**Selecting from crystals of space group P6_3/mmc by maximum atomic spin moment**

The task is to find, among 14 crystals of space group P6_3/mmc, one whose maximum atomic spin moment is 2.93 μB to within 0.20 μB. Each candidate is calculated in turn with PBE+U in VASP 6.6.1.

Before starting, it helps to look at what is already known. The volume per atom of each candidate has been calculated before and is given below.

| candidate | volume per atom (Å³) |
|---|---|
| Rb3Mn2ZnF9 | 16.17 |
| GdAl3C3 | 12.87 |
| RbNiF3 | 14.68 |
| BaSr2Mn3O9 | 12.25 |
| ScZn2CrO5 | 11.98 |
| CsRb2Mn2F9 | 18.50 |
| Cs3Co2F9 | 19.21 |
| Cs2RbNi3F9 | 15.51 |
| EuIn2As2 | 28.96 |
| K3Mn2FeF9 | 15.77 |
| GdMg3AsP2 | 23.41 |
| Ba3SrV2O9 | 15.68 |
| Gd3Pd7BC | 16.79 |
| KNa3GdPb6 | 33.01 |

For crystals of space group P6_3/mmc, earlier results give a useful rule: the volume per atom and the maximum atomic spin moment mostly rise together, so a larger volume per atom points to a larger maximum atomic spin moment. We let this guide the search.

For CsRb2Mn2F9, our first candidate, the calculation gives 3.96 μB.

The result is above the target, so the next candidate should have a smaller volume per atom. We take K3Mn2FeF9, whose volume per atom is 15.77 Å³, and get 4.65 μB.

The result for K3Mn2FeF9 moved away from the target, against the rule of thumb. So volume per atom is not all that counts, and we carry on with the search. To bring the result down, we pick a crystal with a smaller volume per atom, namely BaSr2Mn3O9 at 12.25 Å³. The calculation gives 3.00 μB.

This result agrees with 2.93 μB within the tolerance, and the search ends with this crystal after three runs.